Determination of the strain along [100] under uniaxial stress at which LaTaO4 (P2_1/c) attains a target density

We searched for the strain along [100] under uniaxial stress that brought the density of LaTaO4 (P2_1/c) to 7.984 g/cm³, within 0.007 g/cm³, using PBEsol calculations performed with VASP. The grid of settings comprised -1.5, -0.75, 0, +0.75 and +1.5 % only.

A first calculation was made at 0 % and gave 7.908 g/cm³. Because stretching a crystal usually lowers its density, and the result up to that point was too low, -1.5 % was chosen next. It gave 7.979 g/cm³. This agreed with the target of 7.984 g/cm³ within the tolerance, and no more runs were needed after two runs.